# Matching a required Young's modulus within crystals with the spinel structure

This entry searches 10 crystals with the spinel structure for a Young's modulus of 97.25 GPa within 4.00 GPa, calculating one candidate at a time by PBE in SIESTA.

For each candidate, the table gives its volume per atom from earlier calculations.

```
candidate  volume per atom (Å³)
MgIr2O4                    12.0
MgRh2O4                    11.6
Rb2MoO4                    20.4
HgAl2Se4                   23.8
Li2MoO4                    11.1
Mg2SnO4                    11.9
Al2CdSe4                   23.7
Mg2SiO4                     9.8
Sc2CdO4                    13.4
Cd2SnO4                    14.7
```

Earlier results for crystals with the spinel structure show that those with a larger volume per atom mostly have a lower Young's modulus, and I use this to guide the choice. A first calculation, for MgIr2O4, gives a Young's modulus of 113.33 GPa. To bring the value down I take Sc2CdO4, whose volume per atom of 13.4 Å³ is larger. It yields 146.34 GPa. The result for Sc2CdO4 moved away from the target, against the rule of thumb, so volume per atom is not all that counts. I continue the search. To bring the value down I take Rb2MoO4, whose volume per atom of 20.4 Å³ is larger. It yields 47.06 GPa. Since the result lies below the target, I choose a candidate with a smaller volume per atom. It is Cd2SnO4 (14.7 Å³), and the result is 96.89 GPa. This is the crystal I was looking for.